The search looks among 11 crystals of four elements for one with a density of 4.2 g/cm³, within 0.2 g/cm³. Candidates are calculated one by one with r2SCAN in the unnamed code. The candidates and their known mean atomic masses are:

```
candidate	structure	mean atomic mass (u)
ZrHfMo2N4	P2/m	65
SrZrTi2O6	P4/mmm	37
CaCdBi4O12	Pm	66
TiAlIrRu	F-43m	92
SrHfAl2O6	P4/mmm	42
TaNbSi2C4	P3m1	47
Sc3AlGa2N6	Cm	32
Ti2NiRuSi2	P2_1/m	52
AlSbAsN	R3m	59
ZrHfTi2N4	P4mm	53
CdSi2SnO7	C2	36
```

Among crystals of four elements, a higher mean atomic mass has mostly gone with a higher density in earlier results. The search uses this to pick the next candidate.

The first candidate is AlSbAsN, with a density of 4.8 g/cm³. Since the value is above the target, ZrHfTi2N4 is chosen for its lower mean atomic mass of 53 u. Its result is 8.1 g/cm³. The result for ZrHfTi2N4 moved away from the target, against the rule of thumb. So the mean atomic mass is not all that counts, and the search goes on. Since the value is above the target, Sc3AlGa2N6 is chosen for its lower mean atomic mass of 32 u. Its result is 4.3 g/cm³. After three runs, Sc3AlGa2N6 gives 4.3 g/cm³, which meets the target of 4.2 g/cm³.